Our aim is to find the thickness of a film with (110) faces at which RuMoSi (half-Heusler) has a mean nearest-neighbour distance of 2.3766 Å, within 0.0040 Å. To this end we carry out a series of PET-OMat-S calculations in UPET. The only settings at which we can run the calculation are 4.1, 6.1, 8.1 and 10.2 Å.

At 10.2 Å, the first calculation gives a value of 2.4592 Å. The first run was made at one end of the range of settings, and its value came out too high. Only settings on one side of it are left to try, so we turn next to 8.1 Å, which gives 2.4478 Å.

That step moved the right way yet fell short, so the next run is at 6.1 Å, further along, and it yields 2.4457 Å. Since the last step helped but did not reach the target, we go further, to 4.1 Å, where the calculation gives 2.3776 Å. That falls within the tolerance, so no further runs are needed, and the search is complete after four runs.